# Screening crystals of two elements for a target band gap

The aim is to find, among 10 crystals of two elements, one with a band gap of 2.666 eV, within 0.200 eV. We calculate the band gap for one candidate at a time with LDA in ABINIT 10.8.3. The structures used here come from an earlier relaxation with HSE06+D3.

We already have the mean atomic mass for all candidates, as shown here:

| candidate | mean atomic mass (u) |
|---|---|
| Te2C (rutile) | 89.1 |
| ZrS2 (CdI2 type) | 51.8 |
| GeCl3 (R-3) | 44.7 |
| MoS2 (P6_3/mmc) | 53.4 |
| GaSe (R3m) | 74.3 |
| CO2 (rutile) | 14.7 |
| Se2C (rutile) | 56.7 |
| HfS2 (CdI2 type) | 80.9 |
| CO2 (Pa-3) | 14.7 |
| RuO4 (C2/c) | 33.0 |

Earlier results for crystals of two elements show that those with a higher mean atomic mass mostly have a smaller band gap. This helps decide which candidate to try next.

Starting with CO2 (Pa-3), we get 6.565 eV. The result is above the target, so the next candidate should have a higher mean atomic mass. Se2C, with 56.7 u, comes out at 2.332 eV. A linear estimate from the last two results points to a mean atomic mass of about 53.4 u. The closest remaining candidate is MoS2, at 53.4 u, and it gives 0.889 eV. Against the rule of thumb, MoS2 moved the result away from the target. The mean atomic mass clearly isn't the whole story, so the search goes on. Since that is too low, we pick RuO4, whose mean atomic mass is lower at 33.0 u. Its result is 2.676 eV. That matches the target of 2.666 eV, so the search ends here.